I ask at which share of Ge replaced by Sn the lattice parameter c of Si5Ge3C4 (Pm) reaches 11.72 Å, within 0.02 Å, and answer it with PBE calculations in VASP. For this question I am restricted to runs at 0, 33.3, 66.7 and 100 %.

At 66.7 % the result is 11.49 Å.

That is too low, and one run does not show which way to go, so I make a second run at 33.3 %. It gives 11.46 Å.

The step took the value further from the target, so I move to 100 % on the other side and obtain 11.71 Å.

This meets the target of 11.72 Å within the tolerance, so no further run is needed.